This search covers 10 crystals of space group Pmm2. The target mean nearest-neighbour distance is 2.825 Å, within 0.010 Å. Candidates are calculated one after the other with PET-OMat-S in UPET. Known mean atomic mass of the candidates:

```json
[
  {"candidate": "Co4Ni2Cu5Pt", "mean atomic mass (u)": 72},
  {"candidate": "Fe3Ni4Pd2Pt3", "mean atomic mass (u)": 100},
  {"candidate": "Zn3Ag3Pb2", "mean atomic mass (u)": 117},
  {"candidate": "YHf2V", "mean atomic mass (u)": 124},
  {"candidate": "Ti2NbVSi8", "mean atomic mass (u)": 39},
  {"candidate": "CrRu6Mo", "mean atomic mass (u)": 94},
  {"candidate": "In3Ni2Cu2Sn", "mean atomic mass (u)": 88},
  {"candidate": "W3MoO12", "mean atomic mass (u)": 52},
  {"candidate": "ZrHf2TiSi4", "mean atomic mass (u)": 76},
  {"candidate": "TiAlCu6", "mean atomic mass (u)": 57}
]
```

Guide for the search: in earlier results for crystals of space group Pmm2, the mean nearest-neighbour distance is mostly larger where the mean atomic mass is higher.

Start with CrRu6Mo. The run gives 2.648 Å.

Below the target. Next candidate: Zn3Ag3Pb2, with a higher mean atomic mass of 117 u. Result: 2.829 Å.

This crystal meets the target. The search is complete.